At which isotropic strain does Cu3N (Pm-3m) reach an energy above the undeformed crystal of 32 meV/atom, within 2 meV/atom? We answer that by running PBEsol calculations in the unnamed plane-wave code. The runs are limited to -3, -2.4, -1.8, -1.2 and −0.6 %, with nothing in between.

The first run, at −3 %, gives 51 meV/atom. So far the result is too high. The physics helps here: the energy rises as the crystal is deformed further. Following that, we pick −1.8 %, which comes out at 17 meV/atom. The results at −3 % and −1.8 % straddle the target, so we go to −2.4 %, between the two, and get 32 meV/atom. That's within the tolerance of the target, so we can stop here.